Calculations with MEAM in LAMMPS 22 Jul 2025 show at which biaxial strain in the (001) plane the volume per atom of NbC (rock salt) comes to 12.015 Å³, within 0.020 Å³. The available settings are -0.8, 0, +0.8 and +1.6 %. No others can be used.

First, a run at +1.6 %. It gives 12.075 Å³. The current result is too high. Because stretching a crystal usually gives it more volume, the search turned to 0 %, which gave 11.852 Å³. The last two runs suggest, on a straight line, about +1.17 %. So the next run is at +0.8 %, the nearest setting. It gives 11.962 Å³. No setting meets the target of 12.015 Å³. It falls between the results for +0.8 % and +1.6 %, which are neighbours. Both miss the tolerance. +0.8 % comes closest, at 11.962 Å³. Linear interpolation places the target near +1.18 %.

The following table gives every run, in the order of calculation.

\begin{tabular}{lr}
\hline
strain (\%) & volume per atom (Å³) \\
\hline
1.6 & 12.075 \\
0 & 11.852 \\
0.8 & 11.962 \\
\hline
\end{tabular}